For MgHgO2 (R-3m), we look for the share of Mg replaced by Ca that gives a band gap of 4.7 eV, to within 0.1 eV. Each run is a revPBE0 calculation in the unnamed plane-wave code. The choice is restricted to 0, 33.3, 66.7 and 100 %, since these are the only settings at which a run can be made.

Our first calculation is made at 0 %. It gives 4.1 eV.

Starting at an end of the range gave a value that was too low. That leaves a single direction to search in, and the next choice is 66.7 %. It yields 4.5 eV.

Since we are closer but not yet there, the next run goes further, to 100 %. It gives 4.7 eV.

This result lies within the tolerance, which completes the search.